Candidates for a target band gap among crystals that contain boron

Candidates: 11 crystals that contain boron. The band gap of each is calculated in turn with rev-vdW-DF2 in Quantum ESPRESSO 7.5 until one reaches 0.70 eV within 0.05 eV.

Formation energy for each candidate, from earlier calculations:

| candidate | formation energy (eV/atom) |
|---|---|
| GaB5Sb3N3 (P-6m2) | 1.1586 |
| B3AsN2 (P-6m2) | 0.4451 |
| AlB5P2N4 (Cm) | -0.4845 |
| InB5As6 (Amm2) | 0.5945 |
| B6SbN5 (P-6m2) | 0.6552 |
| AlB3As4 (Pmm2) | 0.4198 |
| YAl3B2N6 (Cm) | -0.9898 |
| GaBN2 (Aem2) | -0.6788 |
| GaBAsP (R3m) | -0.1076 |
| AlB3PN3 (Imm2) | -0.8299 |
| Al2B4PN5 (Amm2) | -0.5982 |

The choice of candidate follows a trend seen in earlier results for crystals that contain boron. There, a higher formation energy mostly comes with a smaller band gap. First run: GaB5Sb3N3, giving 0.00 eV. The result is below the target, so the next candidate has a lower formation energy: B3AsN2, at 0.4451 eV/atom. It gives 0.18 eV. To raise the value, a crystal with a lower formation energy is taken: GaBAsP, at -0.1076 eV/atom. Its result is 0.66 eV. The target of 0.70 eV is met by this crystal, and the search stops here.